**Screening of crystals that contain zirconium for a prescribed Debye temperature**

Target: Debye temperature of 495 K, tolerance 10 K. Candidates: 14 crystals that contain zirconium. Method: PBE. Program: the unnamed code. Calculations are made one candidate at a time. Table: volume per atom of each candidate, taken from earlier calculations.

```
candidate	structure	volume per atom (Å³)
Zr3Hf3N8	Imm2	13.568
KLaZr2O6	P4/mmm	14.345
NaLaZr2O6	P4/mmm	14.144
ZrZnF6	Fm-3m	16.925
ZrHfBe10	P6/mmm	10.272
ZrTi2Pb3O9	P4mm	14.448
Ba2ZrNbO6	Fm-3m	14.535
ZrTaN2	P-3m1	11.704
SrZrO3	cubic perovskite	14.525
BaSrZrTiO6	F-43m	13.649
CaMgZr2P4	P4/mmm	19.727
ZrBe5	P6/mmm	10.385
La4ZrHf3O14	R-3m	14.467
ZrCoP2	P4/nmm	14.410
```

For crystals that contain zirconium, earlier results indicate that volume per atom and Debye temperature mostly move in opposite directions: a larger volume per atom goes with a lower Debye temperature. This relation is used to select candidates. For ZrBe5, the first crystal calculated, the Debye temperature comes out as 841 K. To lower the result, ZrZnF6 is chosen, whose volume per atom is larger (16.925 Å³). Its value is 385 K. The two most recent results, on a straight line, reach the target at a volume per atom of approximately 15.347 Å³. Calculated next: Ba2ZrNbO6 (14.535 Å³), with 501 K. This crystal is the one sought, and the search ends.